There are 14 films with (100) faces to choose from. The aim is a band gap of 2.810 eV, within 0.200 eV. Candidates are calculated one after the other with r2SCAN in VASP 6.6.1. Each candidate's mean nearest-neighbour distance is available from earlier calculations. These values appear in the table that follows.

| candidate | crystal structure | film | mean nearest-neighbour distance (Å) |
|---|---|---|---|
| Al3Ga2Sb5(100) | Imm2 | 4.4 Å | 2.611 |
| CaSO4(100) | Cmcm | 7.0 Å | 1.619 |
| NaAlSi(100) | P4/nmm | 8.2 Å | 2.689 |
| SiO2(100) | rutile | 4.2 Å | 1.688 |
| CoNiPdSi6(100) | Imm2 | 7.7 Å | 2.328 |
| CdSeO4(100) | Pmn2_1 | 9.9 Å | 1.752 |
| Ti2Ag2SiGe(100) | Pmn2_1 | 3.8 Å | 2.594 |
| Zn5SeS4(100) | Imm2 | 7.7 Å | 2.288 |
| MgZn3CdSe5(100) | Imm2 | 8.2 Å | 2.446 |
| TiAl(100) | P4/nmm | 8.4 Å | 2.686 |
| CsCSN(100) | Pnma | 8.2 Å | 1.795 |
| HfTiN2(100) | C2/m | 4.6 Å | 2.028 |
| CdHgS2(100) | Pca2_1 | 3.6 Å | 2.464 |
| SrZnAsF(100) | P4/nmm | 8.1 Å | 2.433 |

For films with (100) faces, earlier results indicate that the mean nearest-neighbour distance and the band gap tend to move in opposite directions. This informs which candidate to try. We begin with CaSO4(100). The result is 6.476 eV. The result lies above the target. We therefore turn to a crystal with a larger mean nearest-neighbour distance: Zn5SeS4(100), at 2.288 Å. Its value is 2.891 eV. This crystal meets the requirement, and the search ends.